Using mBJ in VASP 6.6.1, we calculate the band gap of 11 crystals of space group Pm one at a time until one comes to 1.9 eV, within 0.1 eV. The geometries were not relaxed in this step, but earlier with r2SCAN.

The table below lists the known mean atomic mass of each candidate.

| candidate | mean atomic mass (u) |
|---|---|
| Hf3Ge3N8 | 61.82 |
| Mg3Zn2CdO6 | 34.34 |
| Mg3Zn2CdS6 | 42.37 |
| Si5GeN8 | 23.22 |
| KNaH4N2 | 11.77 |
| Sc2Al3B3N8 | 19.71 |
| AlGa4In3N8 | 47.65 |
| TaNbAsP | 94.94 |
| Ge3Sn3N8 | 49.01 |
| Cd4TeSe2S | 95.91 |
| K6Au2Si5Ge3 | 61.68 |

Among crystals of space group Pm, a higher mean atomic mass has mostly gone together with a smaller band gap in earlier results. This helps us decide which candidate to try.

KNaH4N2 goes first, with a band gap of 4.8 eV.

To bring the result down, we choose K6Au2Si5Ge3, whose mean atomic mass is higher at 61.68 u. The calculation gives 1.2 eV.

Going by a linear estimate through the last two results, the target lies at a mean atomic mass near 51.98 u. Among the remaining crystals, Ge3Sn3N8 is closest with 49.01 u, and it gives 1.9 eV.

The value agrees with the target within the tolerance, and the search is complete after three runs.